At which biaxial strain in the (0001) plane does the minimum direct gap of SiGe3O8 (R-3) reach 1.88 eV, within 0.04 eV? Calculations with rev-vdW-DF2 in CP2K are used to find out. Structure relaxation was done separately, with PBEsol, ahead of the calculations reported here. For this, the options are -2.4, -1.2, 0, +1.2 and +2.4 %, with nothing outside that list.

Run one is at +1.2 % and comes out at 1.36 eV. This is too low, and the right direction is not yet known. At 0 %, the second run gives 1.57 eV. The result moved toward the target without reaching it, so -2.4 % comes next. It gives 1.87 eV. That is within tolerance of the target, so the search stops here after three runs.